### Finding the right biaxial strain in the (001) plane for a chosen band gap in Ge3SnTeSe3 (Pm)

For Ge3SnTeSe3 (Pm), the aim is a band gap of 0.681 eV, within 0.007 eV. The question is what biaxial strain in the (001) plane gets there, and optB86b-vdW calculations in VASP 6.6.1 answer it. The structures themselves come from an earlier relaxation with rVV10. Here the choice is restricted: a run can be set up at 0, +0.8, +1.6 and +2.4 %, but nowhere else.

A first calculation is made at 0 %. It returns 0.605 eV. A shortfall at the very edge of the range tells us where not to look. The search therefore continues on the one remaining side with +0.8 %, which returns 0.683 eV. That meets the target within the tolerance, so no further runs are needed. For exactly 0.681 eV, interpolation between the runs gives a setting of about +0.779 %.